### Finding the biaxial strain in the (001) plane that gives AgNbO3 (P4/mbm) a target density

We determine the biaxial strain in the (001) plane at which AgNbO3 (P4/mbm) has a density of 7.045 g/cm³. The tolerance is 0.020 g/cm³. Calculations use PBEsol as implemented in Quantum ESPRESSO 7.5. Calculations are available only at -2, -1, 0, +1 and +2 %.

The initial setting is -2 %. It yields 7.142 g/cm³.
The result to date is too high. The next step follows from the fact that stretching a crystal usually lowers its density. Setting 0 % gives 6.929 g/cm³.
The last two runs define a straight line. This line meets the target at about -1.1 %. We use -1 %, the nearest available setting, and obtain 7.036 g/cm³.
With this result inside the tolerance, the search stops.